At which strain along [100] under uniaxial stress does the band gap of SiGe5 (Imm2) come to 0.40 eV, within 0.02 eV? This is answered by LDA calculations carried out in CP2K. The settings available for runs are limited to -3, -2, -1 and 0 %.

The calculation at 0 % yields 0.49 eV. The opening run at the outermost setting gave too high a value. The search was accordingly continued on the only side left, with −2 %, for which 0.29 eV was obtained. A linear estimate from the last two runs puts the target near −0.9 %. At −1 %, the closest setting available, 0.40 eV is obtained. The target of 0.40 eV is thus met within the tolerance, and the search is concluded after three runs.